Share of S replaced by Se as a control on the work function of NbS2 (single layer)

We sought the share of S replaced by Se at which the work function of NbS2 (single layer) reached 5.889 eV to within 0.020 eV, using rSCAN calculations in GPAW 26.7.0. The geometries used here came from an earlier relaxation with PBEsol. Only the settings 0, 37.5, 62.5, 75 and 100 % were accessible to the calculations.

The first run, at 0 %, gave 6.237 eV.

With the first run at one end of the range and its value too high, the remaining settings all lay on one side. We ran 62.5 % next and obtained 5.875 eV.

That result lay close enough to the target of 5.889 eV, so no further runs were made.

Interpolated between the runs, 5.889 eV itself corresponded to about 60.1 %.